A screen of crystals of space group C2/m for a chosen minimum direct gap

Among 12 crystals of space group C2/m, we look for a minimum direct gap of 3.941 eV. A deviation of up to 0.100 eV is accepted. Candidates are calculated one by one with PBEsol, using VASP. The table below gives the mean atomic mass of all candidates. These values are known beforehand.

| candidate | mean atomic mass (u) |
|---|---|
| Ba2LaAg5S6 | 82 |
| InAu7O4 | 130 |
| Ag5BrCl4 | 76 |
| NbZn2AsO7 | 37 |
| Pb6Te3Se2S | 151 |
| Na2Cu2WO6 | 41 |
| Ca2LaTaO6 | 50 |
| SrYbMg4Bi4 | 119 |
| LuNbO4 | 55 |
| LaLuS3 | 82 |
| SiO2 | 20 |
| Cu7AgO4 | 51 |

Among crystals of space group C2/m, earlier results link mean atomic mass and minimum direct gap: those with a higher mean atomic mass mostly have a smaller minimum direct gap. This helps us pick.

1. We start with Cu7AgO4. The result is 0.538 eV.
2. Since the result is too low, we choose a crystal with a lower mean atomic mass. This is SiO2, at 20 u. Its result is 5.757 eV.
3. A straight line through the last two results reaches the target at a mean atomic mass near 31 u. The closest candidate still left is NbZn2AsO7 (37 u), which gives 3.044 eV.

The search ends here without a match. The results so far and the search rule place the wanted mean atomic mass between 20 u and 37 u. No untried candidate falls in that range. The closest result is that of NbZn2AsO7, at 3.044 eV.